Tuning the maximum zone-centre phonon frequency without LO shift of TiO2 (P4_2/mnm) by biaxial strain in the (001) plane

The maximum zone-centre phonon frequency without LO shift of TiO2 (P4_2/mnm) should reach 884 cm⁻¹ within 2 cm⁻¹. The biaxial strain in the (001) plane is varied to find the point. Method: Buckingham, program: LAMMPS. The choice is limited to -0.5, 0, +0.5 and +1 %. Runs at other settings are not possible.

First setting 0 %. The value comes out as 870 cm⁻¹. Below target. With one point the trend is unknown, so +0.5 % is tried next. Result: 855 cm⁻¹. Drawing a straight line through the two latest runs points to about -0.47 %. So the next run is at -0.5 %, which gives 885 cm⁻¹. This lies within the tolerance. The search ends.

The table below gives every run described above, in order.

```
strain (%)  max. phonon at Γ, no LO shift (cm⁻¹)
0                                            870
0.5                                          855
-0.5                                         885
```